# Search among crystals that contain aluminium for a chosen effective electron mass

Among 15 crystals that contain aluminium, which has an effective electron mass of 0.25 mₑ, within 0.02 mₑ? To find out, we calculated the effective electron mass of one candidate at a time with LDA in CP2K. All structures were taken from an earlier relaxation with PBE. For each candidate, the minimum direct gap is already known from earlier calculations, as listed below.

\begin{tabular}{lr}
\hline
candidate & minimum direct gap (eV) \\
\hline
Al2GaN3 (P3m1) & 2.78 \\
Al4GaSb5 (Cm) & 0.82 \\
Y2AlIn2N5 (Imm2) & 1.41 \\
YAlO3 (R32) & 4.07 \\
AlInO3 (R32) & 2.46 \\
AlIn5P6 (Pm) & 0.52 \\
Mg2Al3GaO8 (C2/m) & 3.63 \\
Sc4AlInN6 (C2) & 1.66 \\
Al4Ga3As7 (R3m) & 0.61 \\
Al3InB2N6 (P3m1) & 1.08 \\
Al2O3 (Ia-3) & 5.18 \\
ScAl3O6 (R3) & 5.05 \\
Al2GaBN4 (P3m1) & 3.46 \\
AlGa2InO6 (Cm) & 1.91 \\
AlIn3Cd2O8 (R-3m) & 0.90 \\
\hline
\end{tabular}

The choice is guided by earlier results for crystals that contain aluminium: those with a larger minimum direct gap mostly also have a larger effective electron mass.

Starting with Al2GaBN4, we obtain an effective electron mass of 0.33 mₑ. This is above the target, so we turned to Al2GaN3, whose minimum direct gap of 2.78 eV is smaller. Its result is 0.29 mₑ. A straight line through the last two results puts the target at a minimum direct gap of about 2.10 eV. Of the candidates left, AlGa2InO6 comes nearest (1.91 eV), and it gives 0.24 mₑ. This crystal therefore meets the requirement, and no further candidates need to be calculated.